Finding the pressure at which Al2InSb3 (P3m1) reaches a target volume per atom

For Al2InSb3 (P3m1), I determine with PBEsol calculations in VASP 6.6.1 the pressure at which the volume per atom comes to 29.422 Å³ within 0.100 Å³. The settings available to me were 0, 1.5, 3 and 4.5 GPa, and I have no results in between.

I start at 4.5 GPa and obtain 28.746 Å³. At this point my result was too low. It is known that pressure lowers the volume per atom, so the next setting I chose was 3 GPa, and it yielded 29.404 Å³. This is close enough to 29.422 Å³ to meet the tolerance, and I stopped there.